A survey of crystals of three elements in pursuit of a target density

Which of 15 crystals of three elements has a density of 4.661 g/cm³, within 0.200 g/cm³? The density is calculated with PBE in the unnamed plane-wave code, one candidate at a time.

The table below gives the known mean atomic mass of every candidate.

```
candidate         structure  mean atomic mass (u)
Li3GeN                  R3m                  21.5
Al5GaN6                P3m1                  24.1
Al2Cl2F                R-3m                  28.8
LaAl2Sb2              P-3m1                  87.3
Al3NiSn              P4/mmm                  51.7
BaTlN                  Amm2                 118.6
GaInAs2               P-4m2                  83.6
Ga5As2N3              I-4m2                  54.0
RbAgBr2              P4/mmm                  88.3
Zn5CdSe6               P31m                  76.1
AlOs2As2             I4/mmm                 111.5
NaMgBr3    cubic perovskite                  57.4
Sc2GaN2              P4/mmm                  37.5
Ca3TlRh            P6_3/mmc                  85.5
Lu2AlN3              P6/mmm                  69.8
```

Among crystals of three elements, previous calculations indicate that a higher mean atomic mass usually goes with a higher density. This trend informs which candidate to examine next.

Beginning with Li3GeN, the density is found to be 2.812 g/cm³. The last result lies below the target, which points to a crystal with a higher mean atomic mass. Ga5As2N3, at 54.0 u, produces 5.238 g/cm³. Linear estimation gives a mean atomic mass of about 46.3 u for the target. Among the candidates left, Al3NiSn lies nearest at 51.7 u, and its result is 4.523 g/cm³. With this value close to 4.661 g/cm³, the search has found its crystal after three runs.